We look for a crystal with a density of 13.29 g/cm³, give or take 0.30 g/cm³, among 10 crystals that contain cobalt. The calculations use PBEsol in VASP and are done for one candidate at a time.

To guide the search, we use the mean atomic mass of each candidate, which is already available:

```
candidate      structure  mean atomic mass (u)
Co2NiPt           I4/mmm                  92.9
Co2Ni2RuSi10        I4mm                  41.1
CoNi2Ru            F-43m                  69.3
Co4Rh               I4/m                  67.7
CoNi3Si8            Cmmm                  38.3
Ba2FeCoO6          Fm-3m                  48.5
Co2Pd2BiSbAs2       Pmm2                 101.4
Ta5Co11             P4mm                  97.1
Al2CoCu           I4/mmm                  44.1
CoIrSi2             P2_1                  76.8
```

We can be guided by a trend seen before in crystals that contain cobalt: those with a higher mean atomic mass mostly have a higher density.

Our first choice is CoNi2Ru, which gives 10.10 g/cm³. The result is below the target. The next candidate should have a higher mean atomic mass, so we take Co2NiPt (92.9 u) and obtain 13.20 g/cm³. We have found the crystal we were looking for, which ends the search.